The question addressed by these PET-OMat-S calculations in UPET is at which pressure the mean nearest-neighbour distance of TiSiO4 (P-3m1) equals 1.6895 Å, within a tolerance of 0.0020 Å. Only the settings 0, 2, 4, 6 and 8 GPa were available for the runs.

The first run, at 0 GPa, gives 1.6982 Å. At this point the result is too high. It is known that pressure usually brings the atoms closer together. This points the search toward 4 GPa, where the value is 1.6812 Å. From the last two runs, a linear estimate puts the target at about 2.0 GPa. The closest setting available is 2 GPa, and there the result is 1.6894 Å. This meets the target of 1.6895 Å within the tolerance, so the search stops after three runs.